Here is the question. At which biaxial strain in the (001) plane does the density of Cs2AgSbCl6 (Fm-3m) reach 3.92 g/cm³, within 0.01 g/cm³? We answer it with PBEsol calculations in VASP. Nothing between the listed points is computed. The available settings are -1.5, 0, +1.5 and +3 %.

The first run is at 0 %. It gives 3.99 g/cm³.

The value came out too high. What we know is that stretching a crystal usually lowers its density. So +1.5 % is the sensible next step. It gives 3.92 g/cm³.

This meets the target 3.92 g/cm³ within the tolerance. No more runs are needed.